Our question: at what biaxial strain in its plane does the mean nearest-neighbour distance of Pt2Se3S (single layer) reach 2.4894 Å, within 0.0020 Å? We answer it with PBE calculations in VASP. Runs are possible at 0, +1.2, +2.4 and +4.8 %, and at no other setting.

First try: 0 %. This gives 2.4690 Å.

Physics tells us that stretching a crystal usually moves its atoms apart. The value is too low, so we step to +1.2 %. The result is 2.4788 Å.

From a straight line through the last two results, we expect the target near +2.5 %. The nearest setting on offer is +2.4 %. There we get 2.4893 Å.

This is close enough to the target of 2.4894 Å. We stop here.